# Selecting among point defects in crystals that contain cadmium by maximum gap near the Fermi level

The aim is to find, among 15 point defects in crystals that contain cadmium, a crystal whose maximum gap near the Fermi level comes to 0.54 eV within 0.09 eV. The maximum gap near the Fermi level of one candidate at a time is calculated with r2SCAN in VASP 6.6.1. For each candidate, the change in volume per atom is already available from earlier calculations and is collected in the table that follows.

\begin{tabular}{lrrr}
\hline
candidate & crystal structure & defect & change in volume (\%) \\
\hline
Al2CdSe4 & I-4 & Bi-doped, cell of 35 atoms & 2.784 \\
ZnCd3Se4 & P-43m & Au-doped, cell of 32 atoms & 0.706 \\
Cd4TeSe3 & P3m1 & In-doped, cell of 32 atoms & 1.109 \\
Cd6Te2Se3S & P3m1 & P-doped, cell of 36 atoms & -2.114 \\
Cr2CdSe4 & spinel & Fe-doped, cell of 28 atoms & -1.728 \\
BeCdHgSe3 & P3m1 & Ga-doped, cell of 24 atoms & -0.638 \\
CaCd2C3N6 & C2/m & 5.56\% O & 1.931 \\
CdTe & P3\_121 & Bi-doped, cell of 24 atoms & 0.473 \\
Zn2Cd4Se5S & P3m1 & Mg-doped, cell of 36 atoms & 0.757 \\
Cd2TeSe & R3m & Hg-doped, cell of 28 atoms & 0.116 \\
CdSiP2 & I-42d & Te-doped, cell of 32 atoms & 2.160 \\
Al4CdO7 & C2/c & 6.25\% Hg & 2.190 \\
Ga2CdS4 & spinel & 12.5\% Sb & 1.296 \\
Cd4TeS3 & P-43m & As-doped, cell of 32 atoms & 0.541 \\
MgZnCd2S4 & Pm & 6.25\% Cl & 1.710 \\
\hline
\end{tabular}

For point defects in crystals that contain cadmium, earlier results show that the change in volume per atom and the maximum gap near the Fermi level mostly rise together, with a larger change in volume per atom usually meaning a larger maximum gap near the Fermi level. This pattern guided which candidates were tried.

1. The search starts with MgZnCd2S4 with 6.25% Cl, whose maximum gap near the Fermi level comes out at 2.13 eV.
2. Since the value lies above the target, the search moves to a smaller change in volume per atom and takes Ga-doped BeCdHgSe3 (-0.638 %), which yields 0.76 eV.
3. Being above the target, this calls for a smaller change in volume per atom. The next candidate is therefore Fe-doped Cr2CdSe4, whose change in volume per atom of -1.728 % leads to 0.48 eV.

With this the search ended, since this crystal meets the target of 0.54 eV, after three runs in total.